Among 13 crystals that contain rubidium, a crystal with a mean nearest-neighbour distance of 2.2481 Å, within 0.0400 Å, is sought. Each candidate is calculated in turn with SevenNet-0+D3(BJ) using SevenNet 0.13.0. For every candidate, the mean atomic mass is known in advance, as listed here.

\begin{tabular}{lrr}
\hline
candidate & structure & mean atomic mass (u) \\
\hline
Rb2ZnF4 & I4/mmm & 44.6 \\
RbNaF2 & R-3m & 36.6 \\
RbKNiO2 & Cmcm & 43.1 \\
Cs3RbH4 & Pm-3m & 61.0 \\
Rb2KNb3O9 & P3m1 & 42.2 \\
RbK3Ni2O4 & Amm2 & 38.4 \\
Rb4AlGa3O8 & P-4m2 & 44.1 \\
RbAlO2 & Fd-3m & 36.1 \\
RbI & CsCl type & 106.2 \\
RbKMnF4 & I4mm & 36.5 \\
CsRbSn2Cl6 & P4/mmm & 66.8 \\
Rb2HgF4 & I4/mmm & 63.9 \\
RbAgO & I4/mmm & 69.8 \\
\hline
\end{tabular}

The choice of candidates follows a trend seen in earlier results for crystals that contain rubidium, where a higher mean atomic mass mostly goes with a larger mean nearest-neighbour distance.

The first candidate is RbKNiO2, with a calculated mean nearest-neighbour distance of 2.1424 Å. Since the value falls short of the target, a crystal with a higher mean atomic mass is chosen next. This is Rb2ZnF4, at 44.6 u, which gives 2.2743 Å. This lies inside the tolerance, which identifies this crystal as the one sought.